Search over strain along [111] under uniaxial stress for a target density in MgO (rock salt)

We have been determining, by calculation with rigid-ion Morse in LAMMPS, which strain along [111] under uniaxial stress gives MgO (rock salt) a density of 3.455 g/cm³ to within 0.005 g/cm³. The set of settings we were able to run comprises -3, -1.5, 0, +1.5 and +3 % and nothing else.

The first run, at 0 %, gave 3.511 g/cm³. The value obtained so far was too high, and since stretching a crystal usually lowers its density, the search moved to +1.5 %, which gave 3.484 g/cm³.

A straight line through the last two runs reaches the target at about +3.1 %. The nearest available setting is +3 %, and the run there gave 3.454 g/cm³. That is close enough to the target of 3.455 g/cm³, and no further runs were needed.